We want the strain along [100] under uniaxial stress that brings the volume per atom of CsPbBr3 (Pnma) to 36.972 Å³, allowing 0.020 Å³ either way. Calculations with PBEsol in VASP settle this. The workflow supports runs at -1, 0, +1 and +2 % and at no other settings.

Our first run is at 0 % and gives 36.719 Å³.

The value so far is too low. Since stretching a crystal usually gives it more volume, the next setting to try is +1 %, which gave 36.849 Å³.

The linear estimate from the last two runs is about +1.9 %. The nearest setting we can use is +2 %, and it gives 36.977 Å³.

With that, the result is within the tolerance and the search is done.